**Finding the pressure that gives ScMn2CuS4 (P4/mmm) a chosen mean nearest-neighbour distance**

For ScMn2CuS4 (P4/mmm) we are looking for the pressure that gives a mean nearest-neighbour distance of 2.29 Å, with a tolerance of 0.01 Å. The calculations use MACE-MPA-0 in MACE 0.3.16. The settings we can run are 0, 2, 4 and 8 GPa, and those are the only ones available to us.

First we try 0 GPa. The result is 2.34 Å.

The value so far is too high. We know that pressure usually brings the atoms closer together, so the next setting should be on the side this points to. That is 4 GPa, and it gives 2.31 Å.

A straight line through the two most recent points crosses the target at about 6.7 GPa. Running at the nearest setting, 8 GPa, gives 2.29 Å.

This is close enough to 2.29 Å, and we can stop after three runs.

To keep track, this is the full list of runs, in the order they were done.

\begin{tabular}{lr}
\hline
pressure (GPa) & mean nearest-neighbour distance (Å) \\
\hline
0 & 2.34 \\
4 & 2.31 \\
8 & 2.29 \\
\hline
\end{tabular}